Goal: find the strain along [110] under uniaxial stress at which the maximum zone-centre phonon frequency without LO shift of BP (zinc blende) reaches 832.26 cm⁻¹, within 1.00 cm⁻¹. Calculations with PBEsol in VASP 6.6.1 are used to answer this. Only -2, -1, 0, +1 and +2 % are available as settings for the runs.

First run at 0 %: 809.80 cm⁻¹.

That is too low, and one run does not show which way to move, so a second run goes at -2 %. It gives 831.70 cm⁻¹.

This meets the tolerance. Search finished.